There are 9 crystals that contain selenium to choose from, and the one wanted has a minimum direct gap of 0.7 eV, to within 0.1 eV. Its minimum direct gap is found by calculations with HSE06 in VASP 6.6.1, done for one candidate after another. Before these calculations, the crystal structures were relaxed with r2SCAN, which is another method.

The following table gives the mean atomic mass of all candidates, which is known beforehand.

| candidate | structure | mean atomic mass (u) |
|---|---|---|
| MgZn2Se2S | P3m1 | 57.51 |
| GaIn3Te2Se2 | C2 | 103.42 |
| CdSe | zinc blende | 95.69 |
| Cd6SeS5 | P3m1 | 76.14 |
| Pb4TeSe3 | Cmmm | 149.16 |
| GaInSe2 | R3m | 85.62 |
| AlAgSe2 | R-3m | 73.20 |
| Pb3TeSe2 | P-3m1 | 151.19 |
| BeSe | zinc blende | 43.99 |

For crystals that contain selenium, previous calculations suggest that a higher mean atomic mass usually goes together with a smaller value of the minimum direct gap. The search made use of this trend.

The first candidate is MgZn2Se2S, and its minimum direct gap comes out as 1.5 eV. This is too high, so the next candidate has a higher mean atomic mass: Cd6SeS5, with 76.14 u. It gives 1.7 eV. With Cd6SeS5, the value moved away from the target instead of closer, which shows that the mean atomic mass does not decide everything. The search therefore continues. Since the result is above the target, a crystal with a higher mean atomic mass is chosen next. This is GaIn3Te2Se2, whose mean atomic mass is 103.42 u, and it gives 0.7 eV. With this value inside the tolerance, this crystal is the one that was looked for.